Question: which of 16 crystals that contain phosphorus reaches a density of states near the Fermi level of 0.210 states/eV per atom, within 0.020 states/eV per atom? Candidates are taken one by one and calculated with rSCAN in VASP. All structures used here come from an earlier relaxation with PBE.

Each candidate's mean atomic mass is known beforehand:

```
candidate  structure  mean atomic mass (u)
HfP        NiAs type                   105
TaNbP2          C2/m                    84
AgB3P3            Pm                    33
Hf4P3C          Pmmm                   102
Cu2PbAsP        P4mm                    88
Cd2PCl          R-3m                    73
Pb4P          I4/mmm                   172
YCoCuP2        I-4m2                    55
NbMnP2         P-3m1                    52
AuB3P3            Pm                    46
Si2P2O        I4/mmm                    27
Pb2AsPS6        C2/m                    71
TaNbAsP         Imm2                    95
AlGaPN           R3m                    35
ZnGeAsP          R3m                    61
PdB3P3          Amm2                    33
```

To choose among the candidates, we use what earlier results show for crystals that contain phosphorus: a higher mean atomic mass mostly comes with a higher density of states near the Fermi level.

Candidate 1 is AuB3P3. The calculation gives 0.154 states/eV per atom. The result is too low. We move to a crystal with a higher mean atomic mass, ZnGeAsP (61 u), which gives 0.194 states/eV per atom. So this crystal meets the target 0.210 states/eV per atom, and no further candidates need to be checked.